Search among films with (100) faces for a given ionisation energy

Target: an ionisation energy of 7.5 eV within 0.1 eV. Candidates: 9 films with (100) faces. Calculations: PBEsol, GPAW, one at a time. The geometries used here come from a relaxation with PBE. For each candidate, the band gap is already available from earlier calculations:

```
candidate         crystal structure                   film  band gap (eV)
TiO2(100)                      C2/m                 11.7 Å          2.791
CaHfTeO2(100)                  I4mm                  7.6 Å          1.044
AgInTe2(100)                P-42_1m                  3.7 Å          0.507
Si2GeC(100)                  Pmn2_1                 10.0 Å          0.383
AlGa2SbP2(100)                I-4m2                  4.1 Å          0.933
Al6Ga4As5P5(100)                  –  8 Å, P at the surface          1.200
ZrHfO4(100)                   I-4m2                  6.0 Å          3.563
Al6Sb2AsP3(100)                  C2                 18.4 Å          0.704
HfSiSe(100)                  P4/nmm                  7.1 Å          0.201
```

Earlier results for films with (100) faces show that those with a larger band gap mostly have a higher ionisation energy. This guides the choice among the candidates.

First, HfSiSe(100). Result: 5.0 eV. Below the target, so the choice moves to a larger band gap. TiO2(100) (2.791 eV) gives 7.6 eV. The result matches the target 7.5 eV, so this is the crystal looked for. The search stops after two runs.